This section describes a search for the biaxial strain in the (0001) plane that brings the elastic constant C13 of BN (P-6m2) to −4.1 GPa, within a tolerance of 0.8 GPa. All runs used rev-vdW-DF2 in Quantum ESPRESSO. The setting can take only the values -1.6, -0.8, 0, +0.8 and +1.6 %, and no other values were available for the calculations.

At 0 %, the first calculation yields −0.6 GPa. The value is above the target. Since one run alone cannot tell us which way to go, we tried +1.6 % next and obtained −8.1 GPa. The linear estimate based on the last two runs is about +0.75 %. At +0.8 %, the nearest setting available, the result is −4.4 GPa. That result lies within the tolerance, so the search stops after three runs.